The goal is a lattice parameter a of 5.353 Å for Be2SiGeP4 (I-4), within 0.010 Å, by adjusting the share of P replaced by As. The runs below were done with HSE06 in VASP. Runs can be set up at 0, 25, 50, 75 and 100 %, but not at any setting other than these.

A first run at 25 % comes out at 5.189 Å. The result falls short of the target, but one point gives no direction. A run at 50 % gives 5.245 Å. A linear estimate based on the last two runs suggests 98 %. The closest setting is 100 %, and the calculation there gives 5.356 Å. That is within tolerance of the target, so the search stops here.